Worked example: a target refractive index among crystals of space group R-3m that contain nitrogen

Problem: 9 crystals of space group R-3m that contain nitrogen are candidates for a refractive index of 2.540, within 0.040. We calculate them one by one with PBE in VASP. From earlier calculations, the candidates have the following values of band gap.

```
candidate  band gap (eV)
ScAl2InN4          1.495
GaAlN2             2.145
MgSiN2             4.169
YGaN2              1.598
Sr2NCl             1.940
MgCN2              3.748
YAlN2              0.723
CaCN2              3.579
Sr2IN              1.778
```

Earlier results for crystals of space group R-3m that contain nitrogen show that a larger band gap mostly goes with a lower refractive index. This guides the choice. The search begins with YGaN2, giving 3.024. The result is above the target, so we move to a larger band gap and take CaCN2, at 3.579 eV. Result: 1.829. The last two results, on a straight line, meet the target at a band gap of about 2.400 eV. Nearest among those left: GaAlN2, 2.145 eV, giving 2.543. Its value matches 2.540 within the tolerance, so this is the crystal looked for.